Target: a lattice parameter a of 4.6118 Å for ScN (rock salt), within 0.0090 Å. The setting varied is share of Sc replaced by In, and each run is carried out with PET-OMAD-S in UPET 0.3.1. No intermediate settings are available, as runs are limited to 0, 25, 50, 75 and 100 %.

A first calculation at 25 % returns 4.5183 Å. The value is below the target. With only one point, the direction is not yet known, so the next run is at 75 %, giving 4.6128 Å. This lies within the tolerance, so the search ends. For reference, interpolating between runs places exactly 4.6118 Å at around 74.5 %.